Aim: among 12 crystals of space group P3m1, find one with an elastic constant C13 of 153 GPa, within 5 GPa. Candidates are calculated one by one with SevenNet-0 in SevenNet. The volume per atom of every candidate is known from earlier calculations and listed below.

```
candidate   volume per atom (Å³)
Ti2Si3C5                    11.4
Ga3SbAs2                    25.7
MgZn5Se3S3                  22.4
La2LuScO6                   14.5
Be3HgSeS3                   17.3
CoPtAsI                     19.6
Si7SnC8                     11.2
AlIn2Sb2As                  32.1
Ti2AlCu                     15.8
Si4GeSnC4                   13.4
CrW2MoN4                    10.0
Be3HgSe2S2                  18.8
```

Earlier results for crystals of space group P3m1 show that a larger volume per atom mostly goes with a lower elastic constant C13, which guides the choice.

The search starts with CrW2MoN4, which gives 239 GPa. The result is too high. Next comes Be3HgSe2S2, whose volume per atom is larger (18.8 Å³). It gives 37 GPa. A straight line through the two latest results reaches the target at a volume per atom of about 13.7 Å³. Next is Si4GeSnC4, the closest left at 13.4 Å³, giving 101 GPa. Since the result falls short of the target, the next candidate is chosen with a smaller volume per atom. This is Si7SnC8, with a volume per atom of 11.2 Å³, and its calculation yields 106 GPa. Outcome: none. By the search rule and the results so far, the volume per atom should lie between 10.0 Å³ and 11.2 Å³. No remaining candidate has a volume per atom in that interval. The nearest value came from Si7SnC8 (106 GPa).